**Identification of a crystal with a specified surface energy among films with (111) faces that contain gold**

This record covers a search among 11 films with (111) faces that contain gold for a surface energy of 0.93 J/m² within 0.03 J/m². The surface energy of each candidate was calculated individually, using EAM in LAMMPS. Earlier calculations had given the following values of mean nearest-neighbour distance for the candidates.

<table>
<tr><th>candidate</th><th>crystal structure</th><th>film</th><th>mean nearest-neighbour distance (Å)</th></tr>
<tr><td>AuPt3(111)</td><td>Cu3Au type</td><td>9.3 Å</td><td>2.703</td></tr>
<tr><td>NiAu3(111)</td><td>Cu3Au type</td><td>4.6 Å</td><td>2.625</td></tr>
<tr><td>AuPd3(111)</td><td>Cu3Au type</td><td>9.1 Å</td><td>2.730</td></tr>
<tr><td>CuAu3(111)</td><td>Cu3Au type</td><td>4.6 Å</td><td>2.619</td></tr>
<tr><td>Au(111)</td><td>fcc</td><td>11.7 Å</td><td>2.793</td></tr>
<tr><td>Co3Au(111)</td><td>Cu3Au type</td><td>4.2 Å</td><td>2.516</td></tr>
<tr><td>Au3Pt(111)</td><td>Cu3Au type</td><td>9.3 Å</td><td>2.751</td></tr>
<tr><td>Cu3Au(111)</td><td>Cu3Au type</td><td>6.6 Å</td><td>2.573</td></tr>
<tr><td>Au3Pd(111)</td><td>Cu3Au type</td><td>9.3 Å</td><td>2.774</td></tr>
<tr><td>Ag3Au(111)</td><td>Cu3Au type</td><td>4.7 Å</td><td>2.758</td></tr>
<tr><td>AgAu3(111)</td><td>Cu3Au type</td><td>4.7 Å</td><td>2.734</td></tr>
</table>

Among films with (111) faces that contain gold, earlier data showed mean nearest-neighbour distance and surface energy mostly moving in opposite directions: a larger mean nearest-neighbour distance usually meant a lower surface energy. Candidates were picked accordingly.

A first calculation for Au3Pt(111) returned 0.59 J/m².

Too low. The next candidate, NiAu3(111), had a smaller mean nearest-neighbour distance (2.625 Å) and gave 1.03 J/m².

The value was above the target. AuPt3(111) followed, with a larger mean nearest-neighbour distance of 2.703 Å, and yielded 1.69 J/m².

For AuPt3(111), the value went the wrong way despite the mean nearest-neighbour distance. Other factors evidently played a part, and the search went on. Since the value exceeded the target, AgAu3(111) was chosen for its larger mean nearest-neighbour distance of 2.734 Å. The result was 0.92 J/m².

This crystal satisfied the criterion, and the search was closed.